Matching a wanted minimum direct gap within crystals of two elements

The search covers 12 crystals of two elements. Target: a minimum direct gap of 0.75 eV, within 0.10 eV. Each candidate is calculated in turn, with LDA in Quantum ESPRESSO 7.5. Structure relaxation used a different method: r2SCAN+D3(BJ). Below, each candidate appears with its known mean atomic mass.

```
candidate  structure  mean atomic mass (u)
CuI             P3m1                  95.2
MoSe2       P6_3/mmc                  84.6
H2O         I4_1/amd                   6.0
ZrSe2      CdI2 type                  83.1
TeI             Aea2                 127.2
Bi2S3           R-3m                 102.8
MgCl2           Pmma                  31.7
SBr             Aea2                  56.0
SI2           rutile                  95.3
SeI2          rutile                 110.9
Tl2O            R-3m                 141.6
TeI2          rutile                 127.1
```

The choice is guided by earlier results for crystals of two elements. There, a higher mean atomic mass usually means a smaller minimum direct gap.

First up: CuI, with a calculated minimum direct gap of 1.45 eV. Too high. SeI2, with a higher mean atomic mass of 110.9 u, comes next. It yields 0.81 eV. This is the crystal that was looked for. The search took two runs.